**How the mean nearest-neighbour distance of Si5Sn7 (P3m1) depends on pressure**

I ran PET-OMAD-S in UPET 0.3.1 to find the pressure at which Si5Sn7 (P3m1) reaches a mean nearest-neighbour distance of 2.574 Å. The tolerance was 0.001 Å. Any run would have to use one of 0, 0.5, 1 and 1.5 GPa.

At 0.5 GPa, the first result is 2.581 Å. The current value is too high. The relevant fact here is that pressure usually brings the atoms closer together. Following it, the next setting is 1 GPa. That run gives 2.574 Å. That is close enough to the target of 2.574 Å, and I stopped there.